Target: a surface energy of 1.48 J/m² for GaCo (CsCl type), within 0.01 J/m². Setting varied: thickness of a film with (110) faces. Method: PBE in GPAW. Values are available at 6.1, 8.2, 10.2 and 12.2 Å. Other settings have no entries.

First run: at 8.2 Å, 1.43 J/m².

This is too low. One run does not show which way to go, so a second run is made at 6.1 Å. It gives 1.48 J/m².

The result is within the tolerance, so no further run is needed.